# Finding the strain along [100] under uniaxial stress that gives Cs2Sn2Br3Cl3 (P-4m2) a target density

Which strain along [100] under uniaxial stress brings the density of Cs2Sn2Br3Cl3 (P-4m2) to 3.779 g/cm³, within 0.005 g/cm³? The answer is sought with MACE-MPA-0+D3(BJ) in MACE 0.3.16. Calculations are available only at the following settings: 0, +1.2, +2.4 and +3.6 %.

We start at 0 % and obtain 3.851 g/cm³. The value so far is too high. Since stretching a crystal usually lowers its density, the next run moves to +1.2 %, which gives 3.816 g/cm³. The linear estimate from the last two runs is about +2.5 %. We take +2.4 %, the nearest setting available, and obtain 3.782 g/cm³. This lies within the tolerance of the target, so the search ends after three runs.